To find the strain along [010] under uniaxial stress that brings the transverse strain of SrCuO2 (Cmcm) to 0.25 %, within a tolerance of 0.05 %, a sequence of HSE06 calculations was run with the unnamed code. Because runs can be performed only at -2, -1, +1 and +2 %, the discussion that follows is confined to these settings.

The search begins at -2 %, where the result is 0.55 %. The result so far was too high, and since a crystal that is stretched in one direction usually shrinks across it, the next run used -1 %, which gave 0.27 %. As this result falls within the tolerance around the target of 0.25 %, the search stopped at this point.